# Searching crystals of space group Fm-3m that contain oxygen for a target density

Among 12 crystals of space group Fm-3m that contain oxygen, the crystal with a density of 5.6 g/cm³, within 0.2 g/cm³, was searched for by calculating candidates individually with PBEsol in VASP. The mean atomic mass, which is already known for every candidate, is listed below.

```
candidate  mean atomic mass (u)
Ti2GeSnO6                    38
CaTi2SnO6                    35
Ba2CuWO6                     62
Ba2YNbO6                     55
Ba2InBiO6                    69
Ba2FeMoO6                    52
RuPb2BiO6                    82
TaSnPb2O6                    81
CuW2O6                       59
Ba2ZrPdO6                    57
BaSrHf2O6                    68
NaScTi2O6                    26
```

In previous work on crystals of space group Fm-3m that contain oxygen, crystals with a higher mean atomic mass were found for the most part to have a higher density. This observation informed the order in which candidates were examined.

1. Ba2ZrPdO6 was calculated first, with a density of 7.0 g/cm³.
2. To lower the value, a candidate with a lower mean atomic mass was selected. Ti2GeSnO6, with 38 u, gave 5.5 g/cm³.

As the value lies within the tolerance, this is the crystal sought, found after two runs.